**Tuning the density of LiBC (P6_3/mmc) by pressure**

Aim: find the pressure at which LiBC (P6_3/mmc) has a density of 2.183 g/cm³ (tolerance 0.009 g/cm³). Method: PW91, run in GPAW. The available settings are 0, 3, 6 and 12 GPa. No runs are possible between or beyond them.

The first calculation, at 0 GPa, comes out at 2.133 g/cm³. 6 GPa next, because the value is too low and pressure raises the density. Result: 2.229 g/cm³.

Drawing a straight line through the last two points puts the target near 3.1 GPa. The closest setting on offer is 3 GPa. Result: 2.182 g/cm³. That meets the target of 2.183 g/cm³ within tolerance. No further runs needed.